Which of 12 crystals that contain fluorine has an effective electron mass of 0.29 mₑ, within 0.01 mₑ? We calculate the effective electron mass one candidate at a time with PBE+D3(BJ) in CP2K. We used structures previously relaxed at the PBEsol level.

From earlier calculations, the candidates have the following values of band gap.

```
candidate	band gap (eV)
Ag4Cl3F (P4/mmm)	0.63
Al3GaF12 (Im-3m)	6.13
Mg3CdH6F2 (Amm2)	2.76
AlGa3F12 (Im-3m)	4.51
SrCa2F6 (I4/mmm)	7.13
GaF3 (ReO3 type)	3.92
MgZn3F8 (Immm)	4.07
AlF3 (ReO3 type)	7.48
Mg3ZnF8 (Immm)	5.50
Mg3CdH2F6 (C2/m)	5.05
CsKH2F4 (I422)	6.60
RbLiF2 (C2/c)	6.53
```

For crystals that contain fluorine, earlier results suggest that the effective electron mass is mostly larger where the band gap is larger, and the search follows this trend.

Starting with GaF3, we obtain an effective electron mass of 0.42 mₑ. To bring the value down, the search moves to a smaller band gap and takes Mg3CdH6F2 (2.76 eV), which gives 0.48 mₑ. The result for Mg3CdH6F2 breaks the rule of thumb, a reminder that the band gap is not the only factor. The search continues. To bring the value down, the search moves to a smaller band gap and takes Ag4Cl3F (0.63 eV), which gives 0.29 mₑ. The search ends here, since this crystal is the one that matches 0.29 mₑ.